The goal is to find, among 10 crystals of space group Cm, one with a band gap of 1.87 eV ± 0.04 eV. Each candidate is calculated with PBEsol+D3(BJ) in GPAW. The geometries used here were relaxed with PBEsol in a separate step. The table below lists the known mean atomic mass for every candidate.

| candidate | mean atomic mass (u) |
|---|---|
| Al3Ga2InSb6 | 88.8 |
| AlGa2In2P5 | 55.1 |
| Al3Ga3SbAs3P2 | 58.2 |
| Al3Ga2InN6 | 34.9 |
| Mg5CdTe5Se | 79.2 |
| MgZn2CdSe4 | 72.9 |
| Al3Ga2InAs6 | 65.4 |
| Zn10TeSe8S | 72.3 |
| Al3GaAsP3 | 39.8 |
| Al3Ga2InP6 | 43.4 |

Among crystals of space group Cm, a higher mean atomic mass has mostly gone with a smaller band gap in earlier results. The search uses this to pick candidates.

For Al3GaAsP3, the first candidate, the calculated band gap is 1.32 eV.

The value falls short. Al3Ga2InN6, with a lower mean atomic mass of 34.9 u, is tried next and gives 1.91 eV.

With this result, the sought crystal is found and the search is complete.